Which of the elemental crystals has the Young's modulus we need

Out of 15 elemental crystals, we want the one with a Young's modulus of 159.9 GPa within 20.0 GPa. The Young's modulus comes from optB86b-vdW calculations in VASP 6.6.1, done candidate by candidate. Earlier calculations give the volume per atom for each candidate, as listed below.

| candidate | volume per atom (Å³) |
|---|---|
| Mn (bcc) | 10.6 |
| C (diamond) | 5.7 |
| Ge (P6_3/mmc) | 23.9 |
| Si (diamond) | 20.3 |
| Mo (bcc) | 15.6 |
| Ru (fcc) | 13.6 |
| Co (fcc) | 10.6 |
| Ge (diamond) | 23.9 |
| Ta (bcc) | 17.9 |
| W (bcc) | 15.8 |
| Sn (diamond) | 35.9 |
| Na (bcc) | 36.5 |
| Si (I4/mmm) | 21.4 |
| Ru (hcp) | 13.5 |
| Os (hcp) | 14.2 |

Earlier results tell us that for elemental crystals, the Young's modulus is mostly lower when the volume per atom is larger. That guides the choice here.

First up is Ru (hcp), with a result of 516.2 GPa. The result is above the target. We move to a larger volume per atom and pick Ge (P6_3/mmc) (23.9 Å³), which gives 100.0 GPa. Fitting a straight line to the last two results gives an estimated volume per atom of 22.4 Å³. Si (I4/mmm), at 21.4 Å³, is the best match left. It yields 115.6 GPa. A linear estimate from the last two results points to a volume per atom of about 14.3 Å³. The closest remaining candidate is Os, at 14.2 Å³. It gives 658.0 GPa. Drawing a straight line through the last two points, we expect the target near a volume per atom of 20.8 Å³. So we take Si (diamond) (20.3 Å³) and get 151.6 GPa. That meets the target of 159.9 GPa within the tolerance, and the search stops here.